In this exercise we ask at which biaxial strain in the (001) plane the density of TaC (rock salt) reaches 14.727 g/cm³, within 0.030 g/cm³. We answer it with PBEsol calculations in the unnamed plane-wave code. Only the settings -0.5, 0, +0.5 and +1 % are open to us, so we work with these.

Our first try is at 0 %, and it comes out at 14.646 g/cm³. So far the result is too low. Here it helps that stretching a crystal usually lowers its density. Following that, we move to -0.5 %, which gives 14.775 g/cm³. No setting meets the target. The neighbouring settings -0.5 % and 0 % give results on either side of 14.727 g/cm³, yet both miss the tolerance. Of the two, -0.5 % comes closest with 14.775 g/cm³. Drawing a straight line between them, we would expect the target at about -0.31 %.